### What isotropic strain gives GaP (zinc blende) the width of the top valence band we want?

At which isotropic strain does the width of the top valence band of GaP (zinc blende) reach 3.55 eV, give or take 0.03 eV? Calculations with PBE in the unnamed code can answer that. The possible settings are -2.5, -2, -1, 0, +1 and +1.5 %. Runs at other values are not an option.

The first run, at 0 %, gives 3.28 eV.
It is too low so far, but one run alone cannot tell us which way to move. A second run at +1 % gives 3.14 eV.
On a straight line through the last two points, the target sits at about -1.93 %. The closest setting available is -2 %, with a result of 3.57 eV.
This is close enough to the target of 3.55 eV, and the search stops.